## Tuning the work function of ScAuSn (half-Heusler) through the thickness of a film with (110) faces

The aim of this part of the work was to locate the thickness of a film with (110) faces for which the work function of ScAuSn (half-Heusler) equals 4.04 eV within a tolerance of 0.01 eV. The calculations were carried out with PBE in the unnamed code. Since runs are possible only at 6.9, 11.5, 16.1 and 20.7 Å, the answer is restricted to these values.

The search started from 16.1 Å, which gives a value of 4.07 eV.

With the value above the target and only one run available, we probed the dependence with a calculation at 20.7 Å, which gives 4.04 eV. With 4.04 eV at 20.7 Å, the target is met, and the search was completed in two runs.